### Searching crystals of three elements for a target longitudinal speed of sound

The question here is which of 11 crystals of three elements has a longitudinal speed of sound of 6.170 km/s, within 0.200 km/s. The longitudinal speed of sound is calculated with r2SCAN in the unnamed code, one candidate at a time. The mean nearest-neighbour distance of each candidate is known from earlier calculations and is listed below.

| candidate | mean nearest-neighbour distance (Å) |
|---|---|
| GaAlN2 (Pmn2_1) | 1.899 |
| InCuTe2 (I-42d) | 2.645 |
| Mo2SbP (P-6m2) | 2.532 |
| Sc2GeO5 (C2/c) | 1.866 |
| PtRuW2 (Pmm2) | 2.731 |
| AlGa5N6 (R3) | 1.921 |
| WMo3N4 (P-6m2) | 2.160 |
| InCuAg (half-Heusler) | 2.649 |
| BaCuGe3 (Fmm2) | 2.709 |
| Al2NiS4 (C2/m) | 2.361 |
| TiTaMo (P3m1) | 2.726 |

We rely on a trend seen in earlier results for crystals of three elements. Those with a larger mean nearest-neighbour distance mostly have a lower longitudinal speed of sound.

Starting with AlGa5N6, we obtain 7.914 km/s. The value is too high, which points to a larger mean nearest-neighbour distance. The next choice, WMo3N4 at 2.160 Å, yields 7.938 km/s. The result for WMo3N4 moved away from the target, against the rule of thumb, so the mean nearest-neighbour distance is not all that counts. The search continues. Since the result exceeds the target, the next choice is Mo2SbP, whose mean nearest-neighbour distance of 2.532 Å is larger. It yields 6.184 km/s. This crystal is the one the search was for. It took three runs to find it.